Matching a set lattice parameter a for Be4CdAu3 (R3) by varying the share of Be replaced by Zn

This entry records a search for the share of Be replaced by Zn that brings the lattice parameter a of Be4CdAu3 (R3) to 6.5981 Å, with a tolerance of 0.0060 Å. Each run uses PET-OMat-S in UPET 0.3.1. Calculations are available only at 0, 6.25, 12.5 and 25 %.

The initial calculation, at 6.25 %, returns 6.6258 Å.

Too high, but with only one point the direction is unclear. A second run at 25 % gives 6.7289 Å.

The last two runs, joined by a straight line, reach the target at approximately 1.2 %. The next run is therefore at 0 %, which gives 6.5999 Å.

The result is within the tolerance, and no further runs are needed.